**Finding the share of Zn replaced by Mg that gives Zn4CoO5 (Immm) a target formation energy**

We look for the share of Zn replaced by Mg at which Zn4CoO5 (Immm) has a formation energy of −1.0730 eV/atom, within 0.0600 eV/atom, using PBE calculations in GPAW 26.7.0. Calculations are available only at the following settings: 0, 25, 50, 75 and 100 %.

Starting at 25 %, the run gives −1.3954 eV/atom.
The result falls short of the target. A second run at 75 %, needed to find the direction, yields −1.9693 eV/atom.
Reversing direction, the run at 0 % gives −1.1065 eV/atom.
The search is complete, since the result now meets the target of −1.0730 eV/atom within the tolerance. It used three runs.